We searched 16 films with (100) faces for a density of states near the Fermi level of 1.4 states/eV per atom (tolerance 0.1 states/eV per atom), calculating one candidate after another with PBE in Quantum ESPRESSO 7.5.

For each candidate, the mean nearest-neighbour distance from earlier calculations is as follows:

| candidate | crystal structure | film | mean nearest-neighbour distance (Å) |
|---|---|---|---|
| NbMo(100) | Cmmm | 9.7 Å | 2.70 |
| BaYAs(100) | I4/mmm | 6.7 Å | 3.15 |
| TiNbO4(100) | Cmmm | 13.4 Å | 1.92 |
| BaCoNiAs2(100) | I-4m2 | 8.1 Å | 2.51 |
| CaN2(100) | I4/mmm | 3.6 Å | 1.62 |
| AlCu3(100) | Pmmn | 6.4 Å | 2.59 |
| V2CoRuSi2(100) | Pmn2_1 | 7.4 Å | 2.31 |
| Sn(100) | I4_1/amd | 5.9 Å | 2.97 |
| La2Sb(100) | I4/mmm | 9.3 Å | 3.27 |
| SnBi(100) | I-4m2 | 9.3 Å | 3.10 |
| TiAl4Mo(100) | P2/m | 12.2 Å | 2.67 |
| IrSi(100) | Pnma | 11.1 Å | 2.39 |
| TiPt2Mo(100) | – | 9 Å, Ti at the surface | 2.71 |
| Cu5Pd(100) | C2/m | 12.7 Å | 2.56 |
| MnO2(100) | rutile | 11.1 Å | 1.86 |
| Sr2CuBr2O2(100) | I4/mmm | 8.0 Å | 2.42 |

Among earlier results for films with (100) faces, those with a larger mean nearest-neighbour distance mostly have a higher density of states near the Fermi level, which guides the choice here. For Cu5Pd(100), the first candidate, the density of states near the Fermi level is 0.4 states/eV per atom. Since the value falls short, we chose BaYAs(100), with a larger mean nearest-neighbour distance of 3.15 Å, and obtained 1.1 states/eV per atom. That is too low, so next is a crystal with a larger mean nearest-neighbour distance: La2Sb(100), at 3.27 Å. It gives 1.4 states/eV per atom. That identifies the crystal sought, and no further candidates are needed.